Finding the biaxial strain in the (0001) plane at which Si3N4 (P31c) reaches the wanted mean nearest-neighbour distance

We want to know at which biaxial strain in the (0001) plane the mean nearest-neighbour distance of Si3N4 (P31c) comes to 1.750 Å, give or take 0.001 Å. The calculations were done with PET-OMat-S in UPET 0.3.1. I should say that runs are possible at 0, +0.5, +1 and +1.5 % and at nothing in between.

I started at 0 %, which gave 1.740 Å. Up to now the value is too low. It is known that stretching a crystal usually moves its atoms apart. Following that, the search moves on to +1 %, where the result is 1.746 Å. A straight line through the last two runs reaches the target at about +1.67 %. The nearest setting available is +1.5 %, which gave 1.750 Å. That meets the target within the tolerance, so there was no need to go further. In all, the search used three runs.